Calculations with LDA in CP2K 2026.2 are used to find out which thickness of a hydrogen-capped film with (10-10) faces brings the band gap of Si (P6_3/mmc) to 0.62 eV, to within 0.02 eV. Before these calculations, the crystal structures were relaxed with PBE, which is another method. Only a fixed set of settings is available for the runs, namely 6.7, 10, 13.3 and 16.7 Å.

Starting at 10 Å, the calculated value is 0.82 eV. This is too high, and one run alone does not show which way to go, so a second run is made at 13.3 Å. It gives 0.70 eV.

The last step went the right way but not far enough, so the next run goes further, to 16.7 Å. This gives 0.62 eV. This value is within the tolerance, so 16.7 Å is the answer, with 0.62 eV. In total, three runs were needed.